### Finding the pressure that gives KLaS2 (R-3m) a chosen minimum direct gap

For KLaS2 (R-3m), we look for the pressure at which the minimum direct gap equals 2.52 eV within 0.01 eV. Each run uses PBEsol in SIESTA. Our calculations admit no settings other than 0, 1.5, 3 and 4.5 GPa.

The search opens with a run at 1.5 GPa. It yields 2.59 eV. The value exceeds the target, and one point alone gives no direction. We therefore run at 0 GPa and find 2.67 eV. The last two runs, joined by a straight line, point to roughly 2.8 GPa. We choose 3 GPa, the nearest available setting, and find 2.52 eV. This meets the target 2.52 eV within the tolerance and ends the search after three runs.